AlRu (CsCl type): matching a target mean nearest-neighbour distance by varying the biaxial strain in the (001) plane

The question was at which biaxial strain in the (001) plane the mean nearest-neighbour distance of AlRu (CsCl type) reached 2.6305 Å, within 0.0020 Å. We answered it with PBE calculations in CP2K 2026.2. The available settings were -2.4, -1.2, 0, +1.2 and +2.4 %. No others could be used.

A first run at -1.2 % came out at 2.5950 Å. So far the result was too low. It is known that stretching a crystal usually moves its atoms apart. That pointed to +1.2 % as the next setting. The run gave 2.6179 Å. We drew a straight line through the last two results. It hit the target near +2.5 %. We ran the closest setting, +2.4 %, and got 2.6308 Å. The result was close enough to the target of 2.6305 Å. The search ended after three runs.